Searching crystals that contain tellurium for a given density

To find which of 13 crystals that contain tellurium reaches a density of 4.374 g/cm³ (within 0.200 g/cm³), I ran PET-MAD-S 1.6 in UPET 0.3.1 on one candidate after another.

These are the candidates and their mean atomic mass, which I already had.

\begin{tabular}{lr}
\hline
candidate & mean atomic mass (u) \\
\hline
Cd4TeSeS2 (Pm) & 90.04 \\
ZnSnTe2 (P-4m2) & 109.82 \\
Cs2LaYZn2Te6 (C2/m) & 115.83 \\
ZnPtTeSe (P4/mmm) & 116.76 \\
Zr6VTe2 (P-62m) & 94.83 \\
In2TeS (Fmmm) & 97.32 \\
GeSn4Te4Se (R3m) & 113.68 \\
In2TeS2 (I4\_1md) & 84.27 \\
AlCuTe2 (R-3m) & 86.43 \\
Sc2Ge2Te3Se2 (Cm) & 86.21 \\
ZnHg2TeSe2 (Immm) & 125.35 \\
ScTe (rock salt) & 86.28 \\
Mg2ZnTe3 (I-4m2) & 82.80 \\
\hline
\end{tabular}

In earlier results for crystals that contain tellurium, the ones with a higher mean atomic mass mostly had a higher density, which is what I used here. I started with Cs2LaYZn2Te6, which gives 5.063 g/cm³. This is too high, so a crystal with a lower mean atomic mass is next: ZnSnTe2, with 109.82 u. It gives 5.035 g/cm³. Since the value is too high, the next choice is In2TeS, whose mean atomic mass is lower at 97.32 u. The result is 5.389 g/cm³. That result for In2TeS goes against the trend, so the mean atomic mass alone doesn't decide it. I continued from this point. With the value too high, the next candidate is AlCuTe2, with a lower mean atomic mass (86.43 u). It yields 6.332 g/cm³. That result for AlCuTe2 goes against the trend, so the mean atomic mass alone doesn't decide it. I continued from this point. Since the value is too high, the next choice is Mg2ZnTe3, whose mean atomic mass is lower at 82.80 u. The result is 4.312 g/cm³. This is the one, and the search ends here.